The question is which of 14 crystals of three elements has a minimum direct gap of 5.60 eV, within 0.20 eV. To answer it, the minimum direct gap is calculated with TASK in GPAW, one candidate after the other. Before these calculations, all structures were relaxed with PBEsol.

Already available for all candidates is the mean atomic mass, shown in the table.

| candidate | structure | mean atomic mass (u) |
|---|---|---|
| ZrNiSn | half-Heusler | 90 |
| HfGeO3 | cubic perovskite | 60 |
| Na3SbSe4 | I-43m | 63 |
| SiGe5N8 | I-4 | 36 |
| GaInSb2 | P-4m2 | 107 |
| Si5SnN8 | I-4 | 27 |
| MgZn2S3 | P3m1 | 42 |
| Al2BAs3 | Imm2 | 48 |
| AlInAs2 | P-4m2 | 73 |
| NaHS | Pmc2_1 | 19 |
| AgHS | Pmc2_1 | 47 |
| LiZnN | half-Heusler | 29 |
| Hg2SeS | P3m1 | 128 |
| Al3InO6 | R32 | 29 |

Earlier results for crystals of three elements show that those with a higher mean atomic mass mostly have a smaller minimum direct gap. This guides the choice of candidates.

1. For MgZn2S3, the first candidate, the calculated minimum direct gap is 4.09 eV.
2. Too low. A lower mean atomic mass should help, so NaHS (19 u) comes next and yields 5.47 eV.

The result is close enough to 5.60 eV, so this crystal is the one the search was looking for.